Selection by ionisation energy among films that contain gallium

The ionisation energy of 9 films that contain gallium is calculated one candidate at a time, with HISS in the unnamed plane-wave code, until one comes within 0.1 eV of 8.1 eV. The structures used here had been relaxed previously with a separate method, HSE06. The band gap of each candidate, known from earlier calculations, is listed in the following table.

| candidate | crystal structure | film | band gap (eV) |
|---|---|---|---|
| RbGaSbH(11-20) | P3m1 | 6.5 Å | 1.8 |
| Al2Ga3SbP4(11-20) | R3m | 3.9 Å | 2.8 |
| SrAlGaSe4(100) | P4/nbm | 11.5 Å | 3.5 |
| Ga2O3(100) | Pbcn | 11.0 Å | 5.1 |
| Ga2In2Te5S(010) | Cm | 8.3 Å | 2.3 |
| GaAg2BS4(100) | I-4 | 5.5 Å | 3.0 |
| Ga2GeTe(110) | I-42d | 12.6 Å | 1.3 |
| Zn2GaNO2(100) | Cmc2_1 | 14.4 Å | 3.6 |
| GaBiO3(001) | Pcca | 19.8 Å | 3.6 |

Among films that contain gallium, earlier calculations indicate that those with a larger band gap generally also have a higher ionisation energy, and the selection was made on this basis. Al2Ga3SbP4(11-20) is calculated first and gives 6.2 eV. The result lies below the target, so Ga2O3(100), whose band gap is larger at 5.1 eV, is calculated next. It yields 8.1 eV. This crystal is therefore the one sought.